To find a density of states near the Fermi level of 0.27 states/eV per atom, within 0.01 states/eV per atom, among 9 crystals of space group Pmn2_1, we calculate the density of states near the Fermi level of single candidates in turn, with r2SCAN+rVV10 in the unnamed code. For every candidate the mean atomic mass is known beforehand, and we list it below.

\begin{tabular}{lr}
\hline
candidate & mean atomic mass (u) \\
\hline
CoAuSi2 & 78.02 \\
AuSnSb & 145.81 \\
CuSnSb & 101.34 \\
PdPtSiGe & 100.55 \\
NiSnSb & 99.72 \\
GaNiPdAs & 77.44 \\
PtSnSb & 145.18 \\
NiIrSi2 & 76.77 \\
NiPtSiGe & 88.62 \\
\hline
\end{tabular}

To choose the next candidate, we use a trend seen in earlier results for crystals of space group Pmn2_1: where the mean atomic mass is higher, the density of states near the Fermi level is mostly higher as well.

Starting with CuSnSb, we obtain 0.38 states/eV per atom. Too high, then, and so the next candidate should have a lower mean atomic mass. We take NiIrSi2 (76.77 u) and find 0.15 states/eV per atom. A linear estimate from the last two results points to a mean atomic mass of about 89.59 u. Of those left, NiPtSiGe is nearest at 88.62 u. It gives 0.27 states/eV per atom. This is the crystal we were looking for, and the search ends here after three runs.